Target: a lattice parameter c of 19.265 Å for NaLiBrCl (R3m), within 0.020 Å. Variable: pressure. Method: MACE-MPA-0 in MACE. The available settings are limited to 0, 0.5, 1 and 1.5 GPa.

Starting at 0 GPa, the calculation gives 19.602 Å. The value is too high. Since pressure usually shortens the lattice parameters, the next setting is 1 GPa, which gives 19.357 Å. From a straight line through the two latest results, the target is expected near 1.38 GPa. At 1.5 GPa, the nearest setting available, the result is 19.252 Å. This meets the target of 19.265 Å within tolerance, so no further runs are needed.